**The biaxial strain in the (001) plane at which TiPtSi (Pnma) attains a given volume per atom**

The biaxial strain in the (001) plane is sought at which TiPtSi (Pnma) has a volume per atom of 15.3 Å³, within 0.1 Å³, using calculations with PBE in the unnamed code. Calculations are available only at -0.8, 0, +0.8 and +1.6 %.

The search starts at 0 %, which gives 15.0 Å³. The result is too low, and because stretching a crystal usually gives it more volume, the search moves to +0.8 %, where the value is 15.1 Å³. Since the last step fell short in the right direction, the next run goes on to +1.6 % and gives 15.3 Å³. This falls within the tolerance, which concludes the search.